**Finding the pressure that gives ReW2MoS8 (P3m1) the wanted volume per atom**

Goal: find the pressure at which ReW2MoS8 (P3m1) has a volume per atom of 16.24 Å³, give or take 0.08 Å³. Method: PBE+D3(BJ) in GPAW. The settings we could run are 0, 2, 4 and 8 GPa. Nothing in between was computed.

Starting point 0 GPa, result 17.20 Å³.

The value so far is too high. Since pressure lowers the volume per atom, the next run goes to 4 GPa, which gives 16.21 Å³.

Good enough. The search ends here, after two runs in total.